At which pressure does the density of TiC (rock salt) reach 4.941 g/cm³, within 0.008 g/cm³? We answer this with calculations using PBE in CP2K 2026.2. Runs are available at 0, 3, 6 and 9 GPa and at no other settings.

Starting at 0 GPa, the calculation returns 4.879 g/cm³. The value so far is too low. We know that pressure raises the density, so the next setting to try is 6 GPa. It gives 4.991 g/cm³.

From a linear estimate through the last two runs we get about 3.3 GPa, so we run at the nearest available setting, 3 GPa. It gives 4.936 g/cm³. This is within the tolerance of the target, so the search ends here after three runs.

The table below lists every run described above, in the order in which it was made.

| pressure (GPa) | density (g/cm³) |
|---|---|
| 0 | 4.879 |
| 6 | 4.991 |
| 3 | 4.936 |